Search log for HfPtS4 (P2/m): which biaxial strain in the (001) plane gives a minimum direct gap of 0.946 eV, with a tolerance of 0.004 eV? Each point is a PBE+D3(BJ) calculation in VASP 6.6.1. Only -0.8, 0, +0.8 and +1.6 % are available as settings for the runs.

At 0 %, the first calculation returns 0.916 eV.

This falls short of the target, but a single result does not fix the direction, so the second calculation is placed at −0.8 %. It comes out at 0.861 eV.

From the last two runs, a linear estimate gives roughly +0.44 %. The closest setting that can be run is +0.8 %, and it yields 0.933 eV.

Not far enough yet. Continuing to +1.6 % yields 0.946 eV.

That is within tolerance, so the search stops here.